Calculations with PBEsol in GPAW are used to find out at which thickness of a film with (11-20) faces the minimum direct gap of BN (wurtzite) equals 4.269 eV, to within 0.006 eV. No run can be made at settings other than 5.1, 7.6, 10.2 and 12.7 Å.

The search starts at 7.6 Å, where the result is 4.203 eV. That is lower than needed. To find out which way to go, a second run is made at 5.1 Å, with the result 3.861 eV.

The change went the wrong way. Moving to the other side, to 10.2 Å, gives 4.255 eV. Since the result moved toward the target but fell short, the next setting is 12.7 Å, further in the same direction. It gives 4.271 eV. The search is complete after four runs, because this value is within the tolerance.